## Target volume per atom for LiCl (rock salt): search over share of Cl replaced by F

For LiCl (rock salt), the share of Cl replaced by F is varied until the volume per atom comes to 11.767 Å³ within 0.400 Å³. Runs use UPET 0.3.1 with PET-OMAD-S. Only the settings 0, 25, 50, 75 and 100 % are available for runs.

Run 1 at 50 %: 12.722 Å³. This is too high, and one run does not show which way to go, so a second run is made at 25 %. It gives 14.562 Å³.

The direction was wrong. A run at 75 %, on the other side, gives 10.580 Å³. The search ends without a match: the results for 50 % and 75 %, adjacent settings, lie on either side of 11.767 Å³, yet both miss the tolerance. 50 % comes closest, giving 12.722 Å³. Interpolating linearly between them gives about 61 %.